## Crystals that contain sulfur with a prescribed effective hole mass

Calculations with PBE in CP2K, one candidate at a time, are to find which of 14 crystals that contain sulfur has an effective hole mass of 0.273 mₑ within 0.040 mₑ. The geometries come from an earlier relaxation with r2SCAN.

The following table gives, for each candidate, the minimum direct gap obtained in earlier calculations.

| candidate | structure | minimum direct gap (eV) |
|---|---|---|
| TaAu3Te2S2 | Cmm2 | 1.2 |
| CdS | P6_3mc | 1.1 |
| Si2GeSnS8 | P3 | 1.1 |
| Cd4Te2SeS | Pm | 0.6 |
| SiGeSnS6 | Cc | 1.9 |
| Cd6Te4SeS | P3 | 0.4 |
| Sn4Te2SeS | Pm | 0.8 |
| ZnS | P6_3mc | 2.1 |
| Mg3Pb3Se4S2 | P4mm | 1.1 |
| Zn3Se2S | Cmc2_1 | 1.6 |
| Zr3HfS8 | Amm2 | 0.9 |
| HfSiS4 | I4_1/amd | 1.7 |
| Zr3HfS8 | P1 | 1.1 |
| Mg2Cd4Se3S3 | P3m1 | 1.1 |

The choice is guided by earlier results for crystals that contain sulfur, in which the effective hole mass is mostly larger where the minimum direct gap is larger.

The calculation for ZnS, taken first, yields 0.396 mₑ. Too high. Moving to a smaller minimum direct gap, the next candidate is SiGeSnS6 (1.9 eV), which gives 1.254 mₑ. Contrary to the rule of thumb, SiGeSnS6 lies further from the target, which shows that the minimum direct gap does not decide alone. The search continues. Since the result lies above the target, the next candidate should have a smaller minimum direct gap. The choice is Cd4Te2SeS (0.6 eV), giving 0.183 mₑ. A straight line through the two latest results suggests a minimum direct gap near 0.7 eV. The remaining crystal closest to it is Sn4Te2SeS (0.8 eV), with a result of 0.290 mₑ. The result meets the target of 0.273 mₑ within the tolerance, so this is the crystal sought.